Picking one of the films that contain arsenic by its ionisation energy

We have 11 films that contain arsenic. We want one with an ionisation energy of 4.711 eV, give or take 0.050 eV. Each candidate is calculated separately with PBE in GPAW 26.7.0. Earlier calculations already give the band gap for each candidate. The table shows them.

```
candidate        crystal structure                    film  band gap (eV)
BeGeAsP(11-20)                 R3m                   7.6 Å          0.352
K4BeAsP(11-20)                 R3m                  14.2 Å          0.421
AlB2AsP2(11-20)               P3m1                   8.7 Å          0.519
CdSiAs2(110)                 I-42d                   8.5 Å          0.832
Al2B3As5(100)                   C2                  12.4 Å          0.889
In3SbAsP(010)                   Cm                   8.9 Å          0.910
In2AsP(11-20)                 P3m1                  10.7 Å          0.964
AlBAs2(11-20)                    –  9 Å, As at the surface          0.432
ZnAs(010)                     Pbca                  11.0 Å          0.762
Al3AsP2(100)                 I-4m2                   3.9 Å          2.058
Al2AsP(11-20)                  R3m                   4.0 Å          2.112
```

Among films that contain arsenic, earlier results link the two properties. A larger band gap mostly comes with a higher ionisation energy. That guides the next choice.

Take Al3AsP2(100) first. It gives 5.788 eV.

The result is too high, so the next band gap should be smaller. In3SbAsP(010) has 0.910 eV. It gives 4.882 eV.

The last two results define a straight line. That line reaches the target near a band gap of 0.693 eV. So we take ZnAs(010), at 0.762 eV, and get 4.731 eV.

This is close enough to 4.711 eV. So this crystal is the one we wanted.